**Search for a target minimum direct gap among films with (100) faces**

The search covers 11 films with (100) faces, with the goal of a minimum direct gap of 3.36 eV to within 0.10 eV. Candidates are calculated one by one with r2SCAN as implemented in VASP. From earlier calculations, the mean nearest-neighbour distance is known for every candidate. The values are shown below.

| candidate | crystal structure | film | mean nearest-neighbour distance (Å) |
|---|---|---|---|
| ZrTiO4(100) | Pmma | 7.8 Å | 1.9284 |
| CdHgS2(100) | Pmn2_1 | 4.2 Å | 2.4607 |
| CaLaAlO4(100) | I4mm | 3.7 Å | 2.0292 |
| InI(100) | Cmcm | 4.7 Å | 3.2102 |
| Ga3Sb2As(100) | I-4m2 | 8.5 Å | 2.5468 |
| YScN2(100) | P4/nmm | 10.1 Å | 2.1960 |
| Zn3Se2S(100) | Cmc2_1 | 11.7 Å | 2.3563 |
| In3SbAsP(100) | Imm2 | 6.5 Å | 2.6354 |
| In3As2P(100) | Imm2 | 8.5 Å | 2.5657 |
| Al2GaSb2As(100) | Imm2 | 8.6 Å | 2.5149 |
| Ga3In2SbAs4(100) | I-4m2 | 4.2 Å | 2.4747 |

Among films with (100) faces, a larger mean nearest-neighbour distance has mostly gone with a smaller minimum direct gap in earlier results, and the search makes use of this.

The calculation for YScN2(100), the first candidate, gives 1.04 eV.

Since the result is below the target, a crystal with a smaller mean nearest-neighbour distance is chosen next. This is ZrTiO4(100), whose mean nearest-neighbour distance is 1.9284 Å, and its result is 3.33 eV.

This is close enough to the target of 3.36 eV, and the search among the crystals ends here.